# Among crystals that contain tin: a crystal with a target formation energy

A formation energy of −0.649 eV/atom is wanted, within 0.050 eV/atom. The candidates are 13 crystals that contain tin. Each is calculated in turn, with rVV10 in VASP.

The mean atomic mass of each candidate is available beforehand. It is shown here.

```
candidate     structure  mean atomic mass (u)
SnO              Pmn2_1                 67.35
TaSnSe2S2         P-3m1                 86.95
SnO              P4/nmm                 67.35
TiSnSe4            P3m1                 80.41
Sn2TeSe2S          P3m1                 92.50
HfSnSeS3           P3m1                 78.73
NbSiSnC            P3m1                 62.93
VPtSnS6              Cm                 61.90
MgTiSnTe4           R3m                100.18
Hg6Sn2Te3Se5         Pm                138.66
Cd3SnTeSe3         P4mm                102.56
ZnSn3O4            P4mm                 60.69
GeSnSb4Te8         R-3m                121.37
```

Earlier results for crystals that contain tin show that those with a higher mean atomic mass mostly have a higher formation energy. This is used to guide the choice.

A first calculation is made for SnO (Pmn2_1). It gives −1.388 eV/atom. The value is too low. The next candidate, MgTiSnTe4, has a higher mean atomic mass (100.18 u). For it, −0.457 eV/atom is obtained. The target is placed at a mean atomic mass of about 93.41 u by a straight line. The nearest candidate left is Sn2TeSe2S, with 92.50 u. It gives −0.145 eV/atom. Against the rule of thumb, Sn2TeSe2S led away from the target. Clearly, the mean atomic mass does not decide everything. Further candidates are tried. Since the value exceeds the target, HfSnSeS3 comes next, with a lower mean atomic mass of 78.73 u. It gives −0.986 eV/atom. The last two results are joined by a straight line. It meets the target near a mean atomic mass of 84.25 u. So TaSnSe2S2 is taken, at 86.95 u, and gives −0.588 eV/atom. A straight line through the last two results puts the target at a mean atomic mass of about 85.69 u. Of the crystals left, TiSnSe4 comes nearest, with 80.41 u. It gives −0.630 eV/atom. With this crystal, the search is complete after six runs.